Out of 10 crystals that contain cadmium, we want the one with a mean nearest-neighbour distance of 1.98 Å, within 0.02 Å. Calculations use LDA+U in VASP and treat one candidate at a time.

The mean atomic mass is already known for every candidate and is listed below.

\begin{tabular}{lrr}
\hline
candidate & structure & mean atomic mass (u) \\
\hline
CdCuAgSnSe4 & I-4 & 89.80 \\
CdMoSiO6 & P312 & 36.94 \\
CdMoSnO6 & P312 & 47.01 \\
CdS & wurtzite & 72.23 \\
CdO & rock salt & 64.20 \\
CdO & wurtzite & 64.20 \\
TaCdSbO6 & F-43m & 56.79 \\
RbCdF3 & cubic perovskite & 50.97 \\
HgCdSe2 & Cm & 117.74 \\
HfCdMoO6 & P312 & 53.65 \\
\hline
\end{tabular}

Among crystals that contain cadmium, a higher mean atomic mass has so far mostly gone with a larger mean nearest-neighbour distance. This guides the choice of the next candidate.

We start with TaCdSbO6 and obtain 2.03 Å. The value exceeds the target, so RbCdF3, with a lower mean atomic mass of 50.97 u, comes next and gives 2.35 Å. The result for RbCdF3 moved away from the target, against the rule of thumb. So the mean atomic mass is not all that counts, and we continue the search. To lower the result, we chose CdMoSiO6, whose mean atomic mass is lower (36.94 u). This gives 1.85 Å. A straight line through the last two results puts the target at a mean atomic mass of about 40.59 u. Of the crystals left, CdMoSnO6 comes nearest (47.01 u), and it gives 1.98 Å. The search ends here, since this is the crystal we wanted.